### Searching crystals that contain aluminium for a given density

This page records a search among 11 crystals that contain aluminium for a density of 2.73 g/cm³ (tolerance 0.20 g/cm³). Each candidate was calculated individually with optB88-vdW as implemented in CP2K.

The table below lists the mean atomic mass of each candidate, which is already known.

| candidate | structure | mean atomic mass (u) |
|---|---|---|
| AlInAsCl | R3m | 63.0 |
| CaAl2 | cubic Laves | 31.3 |
| TiAlRuW | F-43m | 89.9 |
| AlGa4SbAs4 | Cm | 72.7 |
| AlAgS2 | P3m1 | 49.7 |
| LiAlS2 | I-42d | 24.5 |
| AlGaIn2N4 | Pm | 47.8 |
| TaAl3 | I4/mmm | 65.5 |
| Al3GaP4 | P-43m | 34.3 |
| AlN | wurtzite | 20.5 |
| Y6AlGaC2 | Fm-3m | 65.4 |

In earlier results for crystals that contain aluminium, crystals with a higher mean atomic mass have mostly shown a higher density. This observation is used to choose among the candidates.

1. The value obtained for LiAlS2, the starting candidate, is 2.06 g/cm³.
2. To raise the result, a candidate with a higher mean atomic mass is needed. CaAl2, at 31.3 u, gives 2.43 g/cm³.
3. Linear estimate from the last two points: target at a mean atomic mass of about 36.8 u. Closest remaining candidate: Al3GaP4, at 34.3 u. Result: 2.73 g/cm³.

Since the value is within the tolerance, this crystal is identified as the one sought, and no further candidates need to be examined.